**Target ionisation energy within a set of films that contain sulfur**

We look for a crystal among 12 films that contain sulfur with an ionisation energy of 5.36 eV, to within 0.07 eV. Each run covers one candidate, with PBE in VASP. Earlier calculations have already provided the mean nearest-neighbour distance of every candidate:

| candidate | crystal structure | film | mean nearest-neighbour distance (Å) |
|---|---|---|---|
| TiS2(001) | Fd-3m | 4.9 Å | 2.299 |
| PtS(101) | P4_2/mmc | 15.3 Å | 2.303 |
| Sn2TeS3(110) | Imm2 | 5.4 Å | 2.560 |
| Be2Cd2TeS3(11-20) | P3m1 | 3.9 Å | 2.231 |
| CuSbS2(010) | Pnma | 7.7 Å | 2.305 |
| SnPb4S5(11-20) | R-3m | 8.4 Å | 2.724 |
| NaMo3S3(0001) | P6_3/m | 4.4 Å | 2.523 |
| KScTeS(11-20) | R3m | 6.1 Å | 2.738 |
| MgCdS2(11-20) | R-3m | 11.4 Å | 2.538 |
| PbSnS2(10-10) | R-3m | 4.8 Å | 2.639 |
| SnS(110) | Pnma | 7.6 Å | 2.595 |
| GdAgS2(11-20) | R3m | 6.6 Å | 2.513 |

For films that contain sulfur, earlier results link a larger mean nearest-neighbour distance mostly to a lower ionisation energy. The next candidate is chosen accordingly. Run 1, KScTeS(11-20): 4.28 eV. The value falls short, so we choose a smaller mean nearest-neighbour distance. GdAgS2(11-20), with 2.513 Å, gives 4.57 eV. The result is below the target, so the next candidate has a smaller mean nearest-neighbour distance. TiS2(001), at 2.299 Å, gives 6.02 eV. Since the value is too high, we pick CuSbS2(010), whose mean nearest-neighbour distance is larger at 2.305 Å. The result is 5.07 eV. Since the value is too low, we pick PtS(101), whose mean nearest-neighbour distance is smaller at 2.303 Å. The result is 5.45 eV. With all five runs done, the search has not reached its target of 5.36 eV. The mean nearest-neighbour distance sought should fall between 2.303 Å and 2.305 Å, as the results and the search rule indicate, but the untried candidates all lie outside that range. The closest value, 5.45 eV, belongs to PtS(101).